This section determines the shear strain between [001] and [110] that gives MgO (rock salt) a band gap of 5.68 eV, within 0.01 eV, from SCAN calculations in VASP 6.6.1. The available settings are limited to 0, +1.8, +3.6 and +5.4 %.

At 0 %, the first calculation yields 5.75 eV.

The result at the extreme setting exceeds the target, which leaves settings on a single side. Of these, +1.8 % is the next to run, and it returns 5.68 eV. The search therefore ends after two runs, since the result falls within the tolerance.